Among 12 crystals of space group Imm2, the task is to find one with a formation energy of -3.55 eV/atom, within 0.10 eV/atom. The formation energy is calculated with LDA in VASP 6.6.1, one candidate at a time. For each candidate, the volume per atom has been calculated before. These values are collected in the table below.

```
candidate    volume per atom (Å³)
Zn3Pb2Te4Se                 31.68
Bi3N5                       14.51
Zn3Cd2Te4Se                 28.26
AgAuSn2                     21.87
Cd3TeSeS                    28.03
Ga2InSb3                    29.67
LaYAl2O6                    10.22
ZnHg4Te5                    32.20
TaNbAs2                     16.94
SrCaTi2O6                   11.15
Al2GaAsP2                   20.76
BaSrZr2O6                   13.85
```

Among crystals of space group Imm2, a larger volume per atom has mostly gone together with a higher formation energy in earlier results, and the search uses this to choose the next candidate. Starting with Al2GaAsP2, the calculated formation energy is -0.50 eV/atom. The result is above the target. We therefore move to a crystal with a smaller volume per atom, namely SrCaTi2O6 (11.15 Å³), which gives -3.59 eV/atom. That value is close enough to -3.55 eV/atom, so this crystal is the one sought, found after two runs.